The task is to find, among 15 crystals of three elements, one with a band gap of 3.783 eV, within 0.200 eV. Candidates are calculated one by one with HSE03 in the unnamed code. These calculations start from structures already relaxed with LDA. The following table gives the mean atomic mass, known in advance, for all candidates:

<table>
<tr><th>candidate</th><th>mean atomic mass (u)</th></tr>
<tr><td>GaAlN2 (P-4m2)</td><td>31.2</td></tr>
<tr><td>CaCo2O4 (spinel)</td><td>31.7</td></tr>
<tr><td>Fe2CuSe4 (spinel)</td><td>70.2</td></tr>
<tr><td>CaCo2O4 (Pnma)</td><td>31.7</td></tr>
<tr><td>Co2CuSe4 (spinel)</td><td>71.0</td></tr>
<tr><td>InMo3Te3 (P6_3/m)</td><td>112.2</td></tr>
<tr><td>Mg4SiGe (P4/mmm)</td><td>33.0</td></tr>
<tr><td>Ga2BiN3 (P3m1)</td><td>65.1</td></tr>
<tr><td>ZrHf3O8 (Cmmm)</td><td>62.9</td></tr>
<tr><td>In2CS (R3m)</td><td>68.4</td></tr>
<tr><td>ZnCd3Te4 (P-43m)</td><td>114.1</td></tr>
<tr><td>NiRuSi2 (P2_1)</td><td>54.0</td></tr>
<tr><td>MgGeN2 (R3m)</td><td>31.2</td></tr>
<tr><td>InMo3S3 (P6_3/m)</td><td>71.3</td></tr>
<tr><td>MgSnN2 (R3m)</td><td>42.8</td></tr>
</table>

We rely on a trend seen in crystals of three elements. There, the band gap is mostly smaller when the mean atomic mass is higher. The trend applies only to crystals of three elements. First comes MgSnN2. The calculated band gap is 0.663 eV. Below target. We move to a lower mean atomic mass and calculate GaAlN2, at 31.2 u. This gives 4.109 eV. This is too high. The next candidate should have a higher mean atomic mass. Mg4SiGe, at 33.0 u, gives 0.270 eV. Too low. Next comes CaCo2O4 (spinel), whose mean atomic mass is lower at 31.7 u. Its result is 3.905 eV. This is within the tolerance. The search is complete.